The aim is to find, among 12 crystals that contain zirconium, one with a band gap of 3.784 eV, to within 0.200 eV. The band gap is calculated with HSE06+D3(BJ) in the unnamed code, one candidate at a time. Structures come from an earlier relaxation with PBEsol.

The table gives the known mean atomic mass for every candidate.

```
candidate          mean atomic mass (u)
Ba2ZrTiO6 (Fm-3m)                 50.97
Sr2ZrTiO6 (Fm-3m)                 41.03
Zr4As4C (I4/mmm)                  75.18
ZrHfGe2O8 (I-4)                   45.25
ZrGeO4 (Cmmm)                     37.98
ZrSnO4 (Cmmm)                     45.66
Zr4Bi4C (I4/mmm)                 134.76
Zr4Sb4C (I4/mmm)                  95.99
ZrSiO4 (F-43m)                    30.55
Sr2ZrSnO6 (Fm-3m)                 48.12
ZrHfSiGeO8 (I-4)                  41.54
ZrTiO4 (Pmn2_1)                   33.85
```

The choice is guided by earlier results for crystals that contain zirconium: where the mean atomic mass is higher, the band gap is mostly smaller. The search starts with ZrSiO4, which gives 6.389 eV. The last result is too high, so a crystal with a higher mean atomic mass comes next: Zr4As4C, at 75.18 u. It gives 0.000 eV. A linear estimate from the last two results places the target near a mean atomic mass of 48.75 u. The closest remaining candidate is Sr2ZrSnO6, at 48.12 u, which gives 5.902 eV. By a linear estimate, the target corresponds to a mean atomic mass of about 57.83 u. Of the remaining candidates, Ba2ZrTiO6 is closest at 50.97 u. Its result is 3.890 eV. This crystal is the one sought, and the search ends.